Which of 11 crystals that contain vanadium has a formation energy of -0.2007 eV/atom, within 0.0500 eV/atom? We calculate formation energy for one candidate at a time, at the PBEsol level with VASP 6.6.1. As a starting point, the table below gives the volume per atom of each candidate from earlier calculations.

```
candidate	structure	volume per atom (Å³)
HfVMo2	P2/m	15.87
VCrMo2N4	P-6m2	8.94
Ta2NbVO10	Cm	13.21
NbV5Pt2	P-4m2	14.05
NbV3Fe4Sb4	P-43m	16.00
V3Sn	Pm-3n	14.72
VPtSi	Pnma	13.83
VAlMoGe3	Cm	14.60
VCo2Si	Heusler	10.98
HfNbVN3	Imm2	10.26
VRuSb	half-Heusler	17.76
```

Earlier results for crystals that contain vanadium indicate that those with a larger volume per atom mostly have a higher formation energy, which is used to guide the search.

We begin with NbV3Fe4Sb4, obtaining -0.2974 eV/atom. Next is VRuSb, whose volume per atom of 17.76 Å³ is larger. Its result is -0.2103 eV/atom. Since this agrees with the target of -0.2007 eV/atom, the search ends with this crystal.